Using UPET with PET-MAD-S 1.6, I looked for the pressure at which the mean nearest-neighbour distance of MgZnSi2N4 (Pc) came to 1.7918 Å, allowing a deviation of 0.0020 Å. Runs were possible at 0, 5, 10 and 20 GPa and at no other settings.

At 0 GPa, the first result was 1.8185 Å. Since pressure usually brings the atoms closer together and the current value was too high, the next run went to 5 GPa. That run gave 1.8051 Å. The last two runs, joined by a straight line, pointed to about 10.0 GPa. The closest setting I could use was 10 GPa, and it gave 1.7928 Å. That matched the target of 1.7918 Å within the tolerance, so I stopped.

The runs described above, in the order they were made, were as follows:

| pressure (GPa) | mean nearest-neighbour distance (Å) |
|---|---|
| 0 | 1.8185 |
| 5 | 1.8051 |
| 10 | 1.7928 |